Finding the biaxial strain in the (001) plane that gives Li2ZrO3 (C2/c) the wanted volume per atom

Here the target is a volume per atom of 10.468 Å³ for Li2ZrO3 (C2/c), within 0.020 Å³, and the quantity we vary is the biaxial strain in the (001) plane. Calculations are done with PBE in Quantum ESPRESSO. Keep in mind that calculations are available only at -1, -0.5, 0, +0.5 and +1 %, so the answer has to be one of these settings.

The calculation at 0 % comes out at 10.375 Å³. So far the result is too low. Recall that stretching a crystal usually gives it more volume. Following that, we try +1 % next and obtain 10.540 Å³. Drawing a straight line through the last two results, we expect the target at about +0.56 %. The nearest setting we can use is +0.5 %, and it gives 10.458 Å³. The target is met within the tolerance, and the search is complete.